The task is to find, among 10 point defects in crystals that contain sulfur, one with a change in volume per atom of 0.74 %, give or take 0.06 %. Each candidate is calculated in turn with PBE+D3(BJ) in the unnamed plane-wave code.

Earlier calculations already give the distance to the site's neighbours of each candidate. The table below lists them.

| candidate | crystal structure | defect | mean distance to neighbours (Å) |
|---|---|---|---|
| In4TeSeS2 | P3m1 | Bi-doped, −1.5% biaxial strain in the (0001) plane, cell of 32 atoms | 2.9220 |
| HfSeS | P-3m1 | As-doped, cell of 48 atoms | 2.6576 |
| Nb2W2Se3S5 | P3m1 | 12.5% V | 2.4313 |
| W4SeS7 | P3m1 | Ta-doped, cell of 48 atoms | 2.4338 |
| NbMoS4 | Cm | 16.7% Ta | 2.4428 |
| HfTaSeS3 | P3m1 | Y-doped, cell of 24 atoms | 2.6283 |
| PdS2 | Pbca | Rh-doped, cell of 24 atoms | 2.4009 |
| TaMo3S8 | P-6m2 | Fe-doped, cell of 36 atoms | 2.3087 |
| Zr3Se4S2 | R3 | Br-doped, cell of 36 atoms | 2.8194 |
| W4Te3S5 | Cm | Ta-doped, cell of 24 atoms | 2.5023 |

The choice of candidates draws on a trend seen in point defects in crystals that contain sulfur. There, a larger distance to the site's neighbours mostly goes with a larger change in volume per atom.

1. We start with Br-doped Zr3Se4S2. The calculation gives 0.47 %.
2. This is below the target. A candidate with a larger distance to the site's neighbours should help, and Bi-doped In4TeSeS2 has one, at 2.9220 Å. Its result is 0.76 %.

That makes this crystal the answer. It took two runs to find it.